PdPtSi (P-62m): finding the biaxial strain in the (0001) plane that gives the wanted volume per atom

For PdPtSi (P-62m), which biaxial strain in the (0001) plane gives a volume per atom of 14.31 Å³? A result within 0.01 Å³ counts. We find out with r2SCAN+SOC in the unnamed plane-wave code. Pick from -1.5, -1, -0.5 and 0 %. Those are the only settings we can run.

We start at -1.5 %. The result is 14.27 Å³. The last value was too low. Since stretching a crystal usually gives it more volume, the right move is toward -0.5 %. The result there is 14.35 Å³. Draw a straight line through the last two results. It hits the target near -1.00 %. We run at -1 %, the closest setting we have, and get 14.31 Å³. That is within the tolerance, so the search stops here.

Below is a list of every run just described, kept in the order they were carried out.

| strain (%) | volume per atom (Å³) |
|---|---|
| -1.5 | 14.27 |
| -0.5 | 14.35 |
| -1 | 14.31 |